Question for this entry: at which biaxial strain in the (001) plane does the volume per atom of Ge3SnSe4 (C2/m) come to 23.22 Å³ (within 0.03 Å³)? I answer it with r2SCAN runs in VASP 6.6.1. The settings open to me are -1, -0.5, 0, +0.5 and +1 %, and nothing else.

The first run, at 0 %, gives 23.55 Å³.

Result is too high. From physics, stretching a crystal usually gives it more volume. Next I ran -1 %, and it gave 23.20 Å³.

That matches 23.22 Å³ within tolerance. Done.